# Finding a crystal with a wanted phonon-limited resistivity at 300 K among crystals of three elements

Goal of this workflow: among 11 crystals of three elements, find one whose phonon-limited resistivity at 300 K is within 2 μΩ cm of 71 μΩ cm. The candidates are calculated one at a time in the unnamed plane-wave code at the PBEsol level. From earlier calculations, the Drude plasma energy of every candidate is already known:

```
candidate	Drude plasma energy (eV)
Y3Mg2Zn (P-3m1)	3.01
CaPd2P2 (I4/mmm)	5.08
TiAl2Ni (P4/mmm)	4.31
ZrTaGe2 (P4/mmm)	4.33
LaRuC (P4/nmm)	3.53
LaRuSi3 (I4mm)	4.21
InAuSn (half-Heusler)	6.68
Nb2AlC (R-3m)	4.49
HfAlNi2 (Heusler)	4.72
HfTaAl4 (F-43m)	4.20
Ta2CuIr (I4/mmm)	5.72
```

For crystals of three elements, earlier calculations suggest that as Drude plasma energy rises, phonon-limited resistivity at 300 K tends to fall. The choice of the next candidate follows this trend.

First up is Ta2CuIr. The calculation gives a phonon-limited resistivity at 300 K of 23 μΩ cm. That is too low, so we move to a crystal with a lower Drude plasma energy: LaRuC, at 3.53 eV. It gives 71 μΩ cm. This crystal meets the target within the tolerance. The search took two runs in total.